# Searching crystals of three elements for a wanted formation energy

Among 12 crystals of three elements, which one reaches a formation energy of −2.710 eV/atom within 0.090 eV/atom? The formation energy is calculated for a single candidate at a time, using revPBE+D3 in SIESTA 5.4.2. Earlier calculations provide the mean nearest-neighbour distance of every candidate. We collect them in the following table.

| candidate | structure | mean nearest-neighbour distance (Å) |
|---|---|---|
| AlGaO3 | C2/m | 1.8646 |
| Al2SbAs | Cm | 2.5285 |
| Ga4SbP3 | P-43m | 2.4402 |
| Cd2AsI | P3m1 | 2.7064 |
| Al2SbP | Cm | 2.4516 |
| HgCdSe2 | R3m | 2.6658 |
| Al4GeO8 | C2/m | 1.8136 |
| Cu2SnS3 | Cc | 2.3141 |
| CdHgS2 | R3m | 2.5422 |
| MgSiO3 | R32 | 1.8578 |
| GaIn2As3 | I-4m2 | 2.5934 |
| GaIn3As4 | P-43m | 2.5777 |

Earlier results for crystals of three elements show that those with a larger mean nearest-neighbour distance mostly have a higher formation energy, and we use this to guide the choice. Starting with Ga4SbP3, we get −0.341 eV/atom. To bring the result down, we choose Al4GeO8, whose mean nearest-neighbour distance is smaller at 1.8136 Å. The calculation gives −2.702 eV/atom. Its value matches the target of −2.710 eV/atom within the tolerance, so this is the crystal the search was meant to find.